# Screening crystals of space group Imm2 that contain oxygen for a target formation energy

Our goal is a crystal with a formation energy of −1.2622 eV/atom, within 0.0500 eV/atom, among 12 crystals of space group Imm2 that contain oxygen. With PBEsol in Quantum ESPRESSO, we calculate one candidate at a time until we find one. The following table shows the known mean atomic mass of all candidates.

```
candidate	mean atomic mass (u)
ScGaCu2O4	38.22
SrRu2PbO6	59.30
TiSi2GeO8	25.39
TaNbAl2O8	37.98
Sr6SiGeO2	65.84
Zn3Cd2O5	50.10
NaTi2O4	26.10
AlGaCu2O4	35.97
MgZn3O4	35.56
Si3SnO8	27.58
SrCaCu3O5	39.83
Sr2Ca2Bi2O	98.48
```

The choice of candidates is guided by earlier results for crystals of space group Imm2 that contain oxygen, in which a higher mean atomic mass mostly comes with a higher formation energy.

As a first candidate we take AlGaCu2O4, which gives −1.7435 eV/atom. That falls short of the target, so we move to Zn3Cd2O5, which has a higher mean atomic mass of 50.10 u. The calculation gives −1.2589 eV/atom. That makes this crystal the one sought, and no further candidates need to be checked.